I want to find the pressure at which AlFe (CsCl type) has a mean nearest-neighbour distance of 2.4641 Å, to within 0.0010 Å. The runs use PBEsol in VASP 6.6.1. The setup allows runs at 0, 2.5, 5 and 7.5 GPa, with no settings in between or beyond these.

First run: at 7.5 GPa, the value is 2.4347 Å. So far the result is too low. It is known that pressure usually brings the atoms closer together. That points to 5 GPa as the next setting, and it gives 2.4440 Å. Linearly, the last two runs point to about −0.4 GPa. The run at 0 GPa, as close as the settings allow, gives 2.4643 Å. This meets the target of 2.4641 Å within the tolerance, which ends the search.

The table below lists all runs described above, in the order in which they were made.

| pressure (GPa) | mean nearest-neighbour distance (Å) |
|---|---|
| 7.5 | 2.4347 |
| 5 | 2.4440 |
| 0 | 2.4643 |